### Finding a suitable density among crystals with the zinc-blende structure that contain phosphorus

The task is to find which of 11 crystals with the zinc-blende structure that contain phosphorus has a density of 2.96 g/cm³, within 0.20 g/cm³. We shall calculate the density with r2SCAN in the unnamed plane-wave code, taking one candidate after another. We can make use of the mean atomic mass, which is known for every candidate and given in this table.

```
candidate	mean atomic mass (u)
GaP	50.3
NbP	61.9
YP	59.9
BiP	120.0
SbP	76.4
HgP	115.8
InP	72.9
AlP	29.0
TiP	39.4
BP	20.9
PtP	113.0
```

For crystals with the zinc-blende structure that contain phosphorus, earlier results suggest that the density is mostly higher where the mean atomic mass is higher. This is our guide in choosing the next candidate.

1. Our first calculation is for GaP, and it gives 4.13 g/cm³.
2. The result is above the target, so the next candidate should have a lower mean atomic mass. We choose AlP, with 29.0 u, and get 2.34 g/cm³.
3. If we draw a straight line through the last two results, the target falls at a mean atomic mass of roughly 36.4 u. The closest remaining candidate is TiP (39.4 u), which gives 3.08 g/cm³.

This lies within the tolerance, so we have found our crystal after three runs.